We calculate the maximum zone-centre phonon frequency without LO shift of 9 crystals of space group I2_12_12_1 one after the other with PET-MAD-S 1.6 in UPET 0.3.1, until a value lies within 20 cm⁻¹ of 353 cm⁻¹. The table below lists the volume per atom of every candidate, taken from earlier calculations.

| candidate | volume per atom (Å³) |
|---|---|
| AlAgSeS | 22.8 |
| MgSiSbAs | 26.7 |
| BePbTeC | 24.1 |
| MgSnAsP | 26.5 |
| AlCuBrN | 16.3 |
| GaCuAsBr | 23.6 |
| GaCuTeSe | 24.6 |
| InAgTeS | 28.8 |
| AlAuSeS | 22.3 |

Within crystals of space group I2_12_12_1, earlier results link a larger volume per atom to a lower maximum zone-centre phonon frequency without LO shift in most cases. Candidates are chosen with this in mind. Candidate 1, InAgTeS, yields 287 cm⁻¹. Below target, so the search moves to MgSiSbAs, with a smaller volume per atom (26.7 Å³), and obtains 362 cm⁻¹. With this result the crystal in question is found, after two runs.